# Finding the biaxial strain in the (001) plane that gives KNbO3 (cubic perovskite) a set minimum direct gap

At which biaxial strain in the (001) plane does the minimum direct gap of KNbO3 (cubic perovskite) reach 3.30 eV, within 0.02 eV? HSE06 calculations in VASP answer this. Geometries come from an earlier relaxation with PBE. The available settings are 0, +1, +2 and +3 %, and no others.

The run at 0 % comes first and returns 3.46 eV. The first run used an end setting of the range and its result was too high, so only settings on one side remain. The next is +1 %, which gives 3.40 eV. A straight line through the last two runs reaches the target near +2.7 %. The nearest available setting is +3 %, which gives 3.25 eV. From a straight line through the last two points, the target lies at about +2.3 %. At +2 %, the nearest available setting, the run gives 3.33 eV. No setting reaches the target 3.30 eV within the tolerance. The target lies between the results for the neighbouring settings +2 % and +3 %, and the closer one is +2 % with 3.33 eV. Linear interpolation puts the target at about +2.4 %.